### Search among crystals that contain scandium for a target band gap

The search concerns 13 crystals that contain scandium, of which one with a band gap of 1.32 eV (within 0.10 eV) is wanted. Each band gap is calculated separately with r2SCAN in the unnamed code. The table below lists the formation energy of the candidates as known from earlier calculations.

```
candidate	structure	formation energy (eV/atom)
Ba2ScTaO6	Fm-3m	-3.505
Sc3InN	Pm-3m	-1.294
Sc3AlInN5	R3m	-1.511
Th3ScAs4	Pm-3m	-1.547
ScBiO3	I4/mcm	-2.403
Sc2Al2SnC2	R3m	-0.045
LuScGa6N8	C2/m	-0.587
YScAl2O6	R32	-3.537
Sc2CN	R-3m	-1.231
Sc4AlGaN6	C2	-1.656
YSc7In4N12	I4mm	-1.369
YSc4InN6	C2	-1.737
Y3Sc2InSb6	P3m1	-1.028
```

Earlier results for crystals that contain scandium show that a higher formation energy mostly goes with a smaller band gap. This is used to guide the choice.

YSc7In4N12 is calculated first and yields 0.77 eV.

This is too low, so a crystal with a lower formation energy is taken next: YSc4InN6, with -1.737 eV/atom. It gives 1.12 eV.

The value lies below the target. The next candidate, ScBiO3, has a lower formation energy (-2.403 eV/atom) and yields 1.29 eV.

The target is met by this crystal, so no further candidates are examined.